Tuning the in-plane stress of InSn5 (F222) through the biaxial strain in the (001) plane

The aim is to find the biaxial strain in the (001) plane at which the in-plane stress of InSn5 (F222) reaches 0.708 GPa, within 0.100 GPa. Calculations with PET-OMat-S in UPET are used to answer this. At settings other than -2, -1, +1 and +2 %, no runs could be done.

We start at −2 %, which gives −1.606 GPa. Up to this point the value was too low. It is known that more stretching needs more tensile stress, so the search moved to +1 % and obtained 0.674 GPa. This is within the tolerance, so the search ended after two runs.